## Effect of biaxial strain in the (0001) plane on the density of states near the Fermi level of Bi2Se (P-3m1)

The target is a density of states near the Fermi level of 0.453 states/eV per atom for Bi2Se (P-3m1), within 0.005 states/eV per atom. To find the biaxial strain in the (0001) plane that gives it, runs with r2SCAN+D3(BJ) in VASP were made. Runs are restricted to -0.5, 0, +0.5 and +1 %, and no intermediate settings can be computed.

At +1 %, the first run gives 0.517 states/eV per atom. A value that is too high, from a first run at an extreme setting, leaves settings on one side only. Next in line was +0.5 %, which gave 0.489 states/eV per atom.

Drawing a straight line through the last two results puts the target near −0.14 %, so the next run is at 0 %. It gives 0.464 states/eV per atom. Moving further in the same direction, to −0.5 %, yields 0.437 states/eV per atom. The search ends without a match. Between −0.5 % and 0 %, which are neighbours among the available settings, the target of 0.453 states/eV per atom is bracketed, yet both results miss the tolerance. The nearer one belongs to 0 % (0.464 states/eV per atom), and linear interpolation puts the target at about −0.20 %.

All runs described above are listed below in the order in which they were made.

```
strain (%)	DOS within 0.4 eV of the Fermi level (states/eV per atom)
1	0.517
0.5	0.489
0	0.464
-0.5	0.437
```